This example asks at which shear strain between [110] and [001] the band gap of CaO (rock salt) equals 4.098 eV, to within 0.004 eV. We answer it by calculations in VASP with r2SCAN. Calculations are available only at the following settings: 0, +1.5, +3 and +4.5 %.

A first run at 0 % yields 4.189 eV. Since the first run already sat at one end of the range of settings and its value was too high, the remaining candidates all lie on one side of it. Of these, +1.5 % comes next, and it gives 4.162 eV. From a straight line through the two most recent results, the target lies at about +5.1 %. So the next run is at +4.5 %, the nearest available setting. It gives 4.100 eV. This is within the tolerance of the target, so the search ends here.